This experiment determines, with r2SCAN+SOC in VASP, the share of Se replaced by S at which Sn3PbSe4 (Pm-3m) has a mean nearest-neighbour distance within 0.005 Å of 2.947 Å. Calculations can be carried out at the following settings only: 0, 25, 50, 75 and 100 %.

At 100 % the first result is 2.919 Å. Since the result at the extreme setting was already too low, the search continues on the one remaining side with 75 %, which gives 2.945 Å. The result agrees with the target of 2.947 Å to within the tolerance, so the search is complete after two runs.